Films that contain iron: search for a set net spin moment per atom

Among 10 films that contain iron, a crystal with a net spin moment per atom of 0.589 μB, within 0.050 μB, was sought. Candidates were calculated one after another with r2SCAN+rVV10 in VASP. Structural relaxation had been carried out earlier with a different method, PBEsol.

Earlier calculations had already given the density of states near the Fermi level of every candidate. These values were as follows.

| candidate | crystal structure | film | DOS within 0.2 eV of the Fermi level (states/eV per atom) |
|---|---|---|---|
| FeSb2(010) | Pnnm | 6.4 Å | 0.56 |
| FePd(10-10) | NiAs type | 4.6 Å | 0.81 |
| FeW3(110) | Fm-3m | 8.7 Å | 0.85 |
| Fe3Te4Se2(010) | – | 9 Å, Se at the surface | 0.56 |
| Fe2PdPt(100) | I4/mmm | 7.6 Å | 0.76 |
| FeRu(001) | Fd-3m | 3.7 Å | 1.18 |
| Fe3Ge(111) | Cu3Au type | 8.3 Å | 0.69 |
| FeNi(11-20) | WC type | 8.6 Å | 0.61 |
| FeB4(010) | Pnnm | 7.9 Å | 0.30 |
| FeTe2(010) | – | 9 Å, Te at the surface | 0.35 |

In earlier results for films that contain iron, those with a higher density of states near the Fermi level had mostly shown a larger net spin moment per atom. The candidates were selected on this basis.

1. The first candidate, FeNi(11-20), gave a net spin moment per atom of 1.806 μB.
2. The result exceeded the target, and FeTe2(010), whose density of states near the Fermi level was 0.35 states/eV per atom, was chosen for its lower density of states near the Fermi level. It gave 0.435 μB.
3. Since the value was below the target, the search moved to a higher density of states near the Fermi level with FeSb2(010), at 0.56 states/eV per atom, which gave 0.607 μB.

This was the crystal that had been looked for, and the search ended.